### Finding the biaxial strain in the (0001) plane that gives Ga4Se3S (P3m1) the wanted band gap

Goal: the biaxial strain in the (0001) plane that brings the band gap of Ga4Se3S (P3m1) to 2.134 eV, within 0.030 eV. Each run is a calculation with HSE06@PBE in GPAW. Structural relaxation was done beforehand with r2SCAN+D3(BJ). The calculations can be set up at -4.5, -3, -1.5 and 0 %, and at no other settings.

Starting at 0 %, the calculation gives 1.674 eV. The starting point was the extreme setting, and the value it produced was too low. Because no setting lies further out, the remaining candidates are all on one side. Running -1.5 % gives 1.994 eV. The last step went the right way but not far enough, so the next run is at -4.5 %. It gives 2.313 eV. A linear estimate from the last two points puts the target near -2.8 %. I run at -3 %, the closest setting, and get 2.150 eV. This meets the target of 2.134 eV within the tolerance, which ends the search.